The task is to determine at which strain along [0001] under uniaxial stress the band gap of Al2InSb3 (P3m1) comes to 1.407 eV within 0.006 eV. Each run is an HSE06@PBE calculation in GPAW. The calculations were done on structures relaxed beforehand with a separate method, PBEsol. The setting cannot be varied freely here, because results can be obtained at -0.5, 0, +0.5 and +1 % and at no other values.

We begin at +0.5 % and obtain 1.334 eV. The result falls short of the target. To learn which way to go, we add a run at -0.5 %, which yields 1.411 eV. That is close enough to 1.407 eV to meet the tolerance, and the search is therefore finished.